SiC (P6_3mc): finding the right biaxial strain in the (0001) plane for a target strain normal to the plane

We want the strain normal to the plane of SiC (P6_3mc) at 1.6 %, within 0.1 %, and need the biaxial strain in the (0001) plane that gets us there. Method: Tersoff, program: LAMMPS. The available settings are limited to -2, -1, +1 and +2 %, and the answer must be sought among these.

We started at +1 % and got -0.3 %. -2 % is the next setting to try, since the current value is too low and a crystal that is stretched in a plane usually gets thinner across it. It comes out at 1.6 %. That is within the tolerance, so the search stops here after two runs.